# Target minimum direct gap of Na2S (antifluorite) and the corresponding thickness of a film with (111) faces

For Na2S (antifluorite), the thickness of a film with (111) faces that brings the minimum direct gap to 3.036 eV within 0.010 eV was sought through calculations with LAK in VASP. Prior to these calculations, the structures were relaxed with r2SCAN. No settings other than 3.8, 7.5, 11.3 and 15.1 Å can be used in the calculations.

Initially, a value of 2.744 eV was obtained at 3.8 Å. Since the first run, at the outermost setting, gave too low a value, only one direction was left open. Accordingly, 7.5 Å was examined next, and 2.946 eV was obtained. The change was in the correct direction but insufficient. A run at 15.1 Å, further along, gave 3.037 eV. As this falls within the tolerance, no further settings were examined.